We search 13 crystals of space group P4/mmm for a maximum zone-centre phonon frequency without LO shift of 112 cm⁻¹, within 20 cm⁻¹, running PET-OMAD-S in UPET on a single candidate at each step. Earlier calculations provide the following values of the mean nearest-neighbour distance for the candidates.

| candidate | mean nearest-neighbour distance (Å) |
|---|---|
| Sr2ScAsO6 | 2.07 |
| HfTaCN | 2.23 |
| Ti2Al5Mo | 2.72 |
| LaAu3 | 3.11 |
| Ba2InPO6 | 2.05 |
| Ta3NbC4 | 2.21 |
| Al3Co | 2.52 |
| TaNbW2 | 2.78 |
| Zn3SnTe4 | 2.83 |
| TaNbAg2 | 2.76 |
| MgRu | 2.70 |
| Ta3Si5 | 2.74 |
| Rb2PtCl4 | 2.59 |

The search draws on earlier results for crystals of space group P4/mmm, which show that a larger mean nearest-neighbour distance mostly comes with a lower maximum zone-centre phonon frequency without LO shift.

The search begins with Ta3NbC4. Its maximum zone-centre phonon frequency without LO shift comes out at 634 cm⁻¹. This is too high, so the next candidate has a larger mean nearest-neighbour distance: Zn3SnTe4, at 2.83 Å. It gives 143 cm⁻¹. Since the value is too high, the next choice is LaAu3, with a larger mean nearest-neighbour distance of 3.11 Å. The calculation returns 120 cm⁻¹. This crystal matches the target of 112 cm⁻¹, so no further candidate is needed.